Target: a volume per atom of 23.9 Å³ for La (fcc), within 1.0 Å³. Variable: share of La replaced by Li. Method: AM05 in SIESTA. The calculations can be done at 0, 25, 75 and 100 % and at no other setting.

First run: 75 %, giving 26.7 Å³. Too high. A single run cannot tell which way to go. The next run is at 0 %: 35.1 Å³. By a linear estimate the target lies near 100 %. The nearest setting available is 100 %. Result: 20.1 Å³. No setting reaches 23.9 Å³ within the tolerance. The two neighbouring settings 75 % and 100 % give results on either side of it. Of these, 75 % is closer, with 26.7 Å³. Drawing a straight line between the results gives roughly 86 %.